# A search for minimum direct gap among crystals that contain oxygen

This search uses HSEsol in VASP to calculate the minimum direct gap of 11 crystals that contain oxygen, one at a time, until one comes to 4.25 eV within 0.10 eV. Before these calculations, the crystal structures were relaxed with PBEsol. Here is the mean atomic mass of every candidate, which is known beforehand.

| candidate | mean atomic mass (u) |
|---|---|
| Al2O3 (R3m) | 20.39 |
| Al2GaInO6 (R3) | 33.45 |
| HfTiO4 (P2_1/m) | 48.39 |
| Sc2O3 (R-3) | 27.58 |
| BaSrTi2O6 (Fm-3m) | 41.67 |
| YScSi2O7 (C2) | 27.46 |
| BaSn2PbO6 (P4/mmm) | 67.79 |
| ZrO2 (P4_2/nmc) | 41.07 |
| HfGeO4 (P-42_1m) | 52.52 |
| BaSrZr2O6 (P4/mmm) | 50.34 |
| HfTiO4 (P2/c) | 48.39 |

For crystals that contain oxygen, earlier data suggest the mean atomic mass and the minimum direct gap mostly move in opposite directions: a higher mean atomic mass usually means a smaller minimum direct gap. This steers the search.

We start with ZrO2. Its minimum direct gap comes out at 5.76 eV. That is too high, so a crystal with a higher mean atomic mass is next: BaSn2PbO6, whose mean atomic mass is 67.79 u. It gives 3.41 eV. That is too low, so a crystal with a lower mean atomic mass is next: HfGeO4, whose mean atomic mass is 52.52 u. It gives 4.19 eV. This crystal fits the target, and the search ends here.